We searched 12 crystals of the CdI2 type for a minimum optical phonon frequency of 218.87 cm⁻¹ within 5.00 cm⁻¹, calculating one candidate at a time with r2SCAN in the unnamed plane-wave code.

Each candidate's mean nearest-neighbour distance, from earlier calculations:

| candidate | mean nearest-neighbour distance (Å) |
|---|---|
| Ta2B | 2.247 |
| LiAg2 | 2.784 |
| LiAu2 | 2.685 |
| LiCu2 | 2.535 |
| In2Ni | 2.636 |
| Ag2F | 2.465 |
| V2C | 2.017 |
| Al2Co | 2.453 |
| Cu2Ir | 2.549 |
| Cu2Ru | 2.549 |
| BaPb2 | 3.249 |
| BaSi2 | 2.733 |

Among crystals of the CdI2 type, a larger mean nearest-neighbour distance has mostly gone with a lower minimum optical phonon frequency in earlier results. The choice follows this.

1. We start with Ta2B, which gives 122.89 cm⁻¹.
2. Since the value is too low, we pick V2C with its smaller mean nearest-neighbour distance (2.017 Å) and obtain 217.09 cm⁻¹.

The result is within tolerance, so this is the crystal sought, and the search ends after two runs.